## MoS2 (P6_3/mmc): finding the number of layers that gives the wanted electron affinity

The question here is which number of layers gives MoS2 (P6_3/mmc) an electron affinity of 3.948 eV, within 0.010 eV. I calculated it with HSE06@PBE in GPAW 26.7.0. I used structures that had already been relaxed with PBE+D3(BJ). The only settings available for runs are 1, 2, 3 and 5 layers.

At 1 layer the result is 3.734 eV. Since the starting setting was already an extreme one and the result was too low, I could only move in one direction. The next run, with 2 layers, gives 3.858 eV. Right direction, not far enough yet. Next is 3 layers, giving 3.952 eV. That is close enough to 3.948 eV, so I ended the search here.